## Screening crystals of two elements by band gap

The aim is to find, among 12 crystals of two elements, one with a band gap of 1.35 eV, give or take 0.05 eV. Candidates are calculated one by one with PBE+D3 in CP2K. From previous calculations, the mean nearest-neighbour distance of every candidate is known. The table lists them.

| candidate | mean nearest-neighbour distance (Å) |
|---|---|
| BaAl4 (I4/mmm) | 2.855 |
| In2O3 (R-3c) | 2.156 |
| SiGe9 (I-4m2) | 2.475 |
| CaS (rock salt) | 2.841 |
| Li3Zn (Fm-3m) | 2.743 |
| In2O3 (R-3) | 2.147 |
| ZnO (P4_2/mnm) | 1.964 |
| SiSn (zinc blende) | 2.629 |
| SiC3 (P3m1) | 1.649 |
| TeSe5 (C2) | 2.497 |
| Bi4Sb (I4/mmm) | 3.356 |
| Te2Se (C2) | 2.746 |

Previous results for crystals of two elements point to a simple pattern. Where the mean nearest-neighbour distance is larger, the band gap is mostly smaller, and the search follows that.

For the first candidate, In2O3 (R-3c), the calculated band gap is 0.88 eV. Below target. Next is ZnO, chosen for its smaller mean nearest-neighbour distance (1.964 Å), and it gives 0.77 eV. Here the rule of thumb fails: ZnO lands further from the target. Mean nearest-neighbour distance is clearly only part of the picture. The search continues. Since the value falls short, we turn to SiC3, with a smaller mean nearest-neighbour distance of 1.649 Å. The result is 1.33 eV. That is a match, which ends the search after three runs.